The aim here is to find at which biaxial strain in the (001) plane the mean nearest-neighbour distance of HfSiS (P4/nmm) comes to 2.56 Å, within 0.01 Å. I answer this with PBEsol calculations in GPAW 26.7.0. Calculations can be carried out only at the following settings: -1, 0, +1 and +2 %.

I started the search at 0 %, which gave 2.58 Å.

The value obtained so far was too high. Since stretching a crystal usually moves its atoms apart, I chose -1 % as the next setting, which gave 2.56 Å. With this value inside the tolerance, I stopped the search after two runs in total.